### Biaxial strain in the (0001) plane and the minimum direct gap of HfTiS4 (P-3m1)

At which biaxial strain in the (0001) plane does HfTiS4 (P-3m1) reach a minimum direct gap of 0.36 eV, to within 0.01 eV? This is settled by LDA calculations run in FLEUR MaX-R8.1. No relaxation was part of these runs. The structures had already been relaxed with r2SCAN+D3(BJ). We can run at -1, 0, +1 and +2 %, with nothing in between.

First run at 0 %: 0.38 eV. Above target so far. To find out which way to go, the next run is at +2 % and gives 0.26 eV. Bracketed by 0 % and +2 %. Next is +1 %, which sits between them, with 0.32 eV. Between the neighbouring settings 0 % and +1 % the result passes 0.36 eV, but neither run lands within tolerance. Best available is 0 % (0.38 eV). Interpolating linearly gives about +0.3 %.